The minimum direct gap of crystals of three elements and the search for a wanted value

This section follows a search among 9 crystals of three elements for a minimum direct gap of 1.64 eV, within 0.06 eV, in which the candidates are calculated one at a time with PBE+D3(BJ) in CP2K. Before these calculations were made, the structures had been relaxed with a different method, r2SCAN. The table below lists the mean atomic mass, already known, for each of the candidates.

| candidate | structure | mean atomic mass (u) |
|---|---|---|
| K2GeBr6 | P4/mnc | 70.0 |
| AgGaS2 | I-42d | 60.4 |
| LiInSe2 | I-42d | 69.9 |
| LiInS2 | I-42d | 46.5 |
| CsCu2Br3 | Cmcm | 83.3 |
| MgSiO3 | P2_1/c | 20.1 |
| Al2Ga3Sb5 | C2 | 87.2 |
| Cd3Se2S | R3 | 87.9 |
| LiInTe2 | I-42d | 94.2 |

Earlier results for crystals of three elements show that those with a higher mean atomic mass mostly have a smaller minimum direct gap. This guides the choice among the candidates.

1. For the first candidate, CsCu2Br3, the minimum direct gap is found to be 1.47 eV.
2. This is too low, so a crystal with a lower mean atomic mass comes next: LiInSe2, whose mean atomic mass is 69.9 u. It gives 1.63 eV.

That agrees with 1.64 eV within the tolerance, so this crystal is the one we were looking for.